For Ta3Al2W3 (R32), the share of Ta replaced by Nb is sought at which the longitudinal speed of sound equals 4.836 km/s within 0.020 km/s. All runs use PET-OMAD-S in UPET. Of all possible settings, only 0, 33.3, 66.7 and 100 % are covered by calculations.

The search begins at 100 %, with a result of 5.176 km/s.

Too high a value at the very first setting, which lies at one end of the range, leaves settings on one side only. Of these, 33.3 % is tried next and gives 4.845 km/s. Here the result is close enough to 4.836 km/s to fall within the tolerance, which ends the search.